**Search over biaxial strain in the (0001) plane for the target volume per atom of LaPd5 (P6/mmm)**

This entry tracks a search for the biaxial strain in the (0001) plane that brings the volume per atom of LaPd5 (P6/mmm) to 18.8 Å³, within 0.1 Å³, using PET-MAD-S 1.6 calculations in UPET. Bear in mind that we can only look at -3, -1.5, 0, +1.5 and +3 %, since those are the settings for which runs can be done here.

The first run, at 0 %, gives 18.5 Å³. The value so far is too low. Since stretching a crystal usually gives it more volume, the next setting to try is +3 %, which gives 19.1 Å³.

A straight-line estimate through the last two runs lands at about +1.5 %. Since +1.5 % is the nearest available setting, that was run next, giving 18.8 Å³. That meets the target within the tolerance, which ends the search after three runs.

The runs described in this entry are summarised below, in the order in which they were run.

```
strain (%)	volume per atom (Å³)
0	18.5
3	19.1
1.5	18.8
```